**Screening crystals that contain gold for a target formation energy**

Among 9 crystals that contain gold, a crystal with a formation energy of −0.0773 eV/atom, within 0.0100 eV/atom, is sought. The candidates are calculated individually with optB88-vdW in SIESTA. Earlier calculations provide the volume per atom for every candidate, as given in the following table.

```
candidate,volume per atom (Å³)
ZnAg2Au (Pmm2),16.8
In2Cu2Ag3Au (Pmm2),17.9
InAu2 (P6_3/mmc),19.9
Zr3Au4Pb2 (P-62m),21.0
Ni2AuSn (Heusler),15.0
InAuNCl (R3m),18.3
Zr3CuAu3Pb2 (P-62m),20.6
Li2Au3H6 (C2/m),12.2
Ag2AuRu (Pmm2),16.8
```

Earlier results for crystals that contain gold show that those with a larger volume per atom mostly have a lower formation energy. This relation guides the choice of the next candidate.

For the first candidate, Zr3CuAu3Pb2, the formation energy comes out as −0.1479 eV/atom. Since the value falls short of the target, the next candidate has a smaller volume per atom. This is InAu2 (19.9 Å³), which yields −0.0831 eV/atom. This candidate satisfies the target within the tolerance, which completes the search after two runs.